# Searching among crystals of three elements for a given minimum direct gap

Which of 11 crystals of three elements has a minimum direct gap of 1.362 eV, within 0.200 eV? To find out, the minimum direct gap is calculated with PBE+D3(BJ) in ABINIT 10.8.3 for one candidate at a time. Relaxation of the crystal structures had been carried out with PBE before the present calculations. The table below lists the mean atomic mass of each candidate, which is already known.

```
candidate,mean atomic mass (u)
CsNaF2 (R-3m),48
Si5PbC6 (P3m1),35
Sr4Bi2O (I4/mmm),112
BeSO4 (F-43m),18
Zn2TeS (P3m1),73
In2Pb2O5 (Ima2),80
NaBiO3 (R-3),56
Si5SnC6 (P3m1),28
Li7AuO4 (R-3m),26
Al4SbP3 (R3m),40
GaAlAs2 (P3m1),62
```

Earlier results for crystals of three elements show that those with a higher mean atomic mass mostly have a smaller minimum direct gap. This trend guides the choice of candidates.

Calculated first, Zn2TeS has a minimum direct gap of 0.238 eV.

With the last value too low, NaBiO3 is taken next, as its mean atomic mass (56 u) is lower. The calculation yields 1.217 eV.

Here the target of 1.362 eV is met, and the crystal in question has been found after two runs.